### Selecting from crystals of space group Cmc2_1 by effective hole mass

Using PBEsol in Quantum ESPRESSO 7.5, we calculate the effective hole mass of one candidate after another from 13 crystals of space group Cmc2_1 until one comes within 0.08 mₑ of 1.32 mₑ.

Previous calculations provide the band gap of each candidate, and the table below gathers them together.

| candidate | band gap (eV) |
|---|---|
| Si2P2S | 1.227 |
| MgZnCd2O4 | 0.540 |
| BaSrSi2N4 | 2.787 |
| Al3As2N | 1.458 |
| Si2As2O | 0.992 |
| Li2SiO3 | 5.200 |
| BaSrSnO4 | 2.774 |
| Cu2SiO3 | 1.345 |
| Ga3P2N | 1.524 |
| Li2SnS3 | 2.160 |
| Si2P2O | 1.232 |
| Si2N2O | 4.955 |
| Ge2As2O | 0.466 |

For crystals of space group Cmc2_1, previous results indicate that the effective hole mass is mostly larger where the band gap is larger. The search makes use of this when choosing the next crystal. Starting with MgZnCd2O4, we obtain an effective hole mass of 0.44 mₑ. As the result lies below the target, the next choice is Li2SnS3, with a larger band gap of 2.160 eV. It gives 0.70 mₑ. Since the value falls short of the target, the next candidate should have a larger band gap. This is BaSrSi2N4, at 2.787 eV, which yields 0.81 mₑ. That is too low, so the next candidate is a crystal with a larger band gap: Si2N2O, whose band gap is 4.955 eV. It gives 2.38 mₑ. At this point the search stops. To fit, a crystal would need a band gap somewhere between 2.787 eV and 4.955 eV, as the rule behind the search and the values obtained so far suggest. None of the untried candidates has a band gap in that interval. The nearest value was 0.81 mₑ, for BaSrSi2N4.